Finding the biaxial strain in the (100) plane that gives HfSnO4 (Pmma) a chosen mean nearest-neighbour distance

Our question: at what biaxial strain in the (100) plane does the mean nearest-neighbour distance of HfSnO4 (Pmma) reach 1.9186 Å, within 0.0030 Å? We answer it with r2SCAN calculations in the unnamed code. The available settings are -4.5, -3, -1.5 and 0 %. No values in between can be computed here.

We begin with a run at 0 %. It returns 1.9731 Å. We are too high at the moment. Recall that stretching a crystal usually moves its atoms apart. This points us to −3 %, which gives 1.9369 Å. From a straight line through the last two results, we expect the target near −4.5 %. The nearest setting on offer is −4.5 %. There we get 1.9178 Å. That meets the tolerance. No further runs are needed.